The question was at which biaxial strain in the (100) plane W2Se3S (Cm) would have an in-plane stress of −8.6 GPa, to within 0.7 GPa. Calculations with PBE+D3(BJ) in VASP were used to answer it. Runs were possible only at the settings -3, -1.5, +1.5 and +3 %, so the calculations were limited to these values.

A first run was made at +1.5 %. It gave 3.5 GPa. At this point the value was too high. From physics, more stretching needs more tensile stress. Following this, −1.5 % was run next and gave −3.9 GPa. From a straight line through the two most recent runs, the target lay at about −3.4 %. The next run was made at −3 %, the nearest available setting, and gave −8.2 GPa. Since this lay within the tolerance, no further runs were needed, and three runs had been made in total.